# Thickness of a film with (010) faces required for a given minimum direct gap of Hg4TeSeS2 (Cm)

For Hg4TeSeS2 (Cm), the thickness of a film with (010) faces is varied until the minimum direct gap equals 0.787 eV within 0.040 eV. Each run uses PBEsol in VASP. Only the settings 4.3, 6.5, 8.6 and 10.8 Å are accessible to the calculations.

Starting point: 8.6 Å, with a result of 0.670 eV. Since the value is too low and its dependence on the setting is not yet known, a second run is made at 4.3 Å. It gives 1.241 eV. The target lies between the results at 4.3 Å and 8.6 Å, so the next run is at 6.5 Å, between them. It gives 0.780 eV. This is within the tolerance of the target, and the search stops after three runs.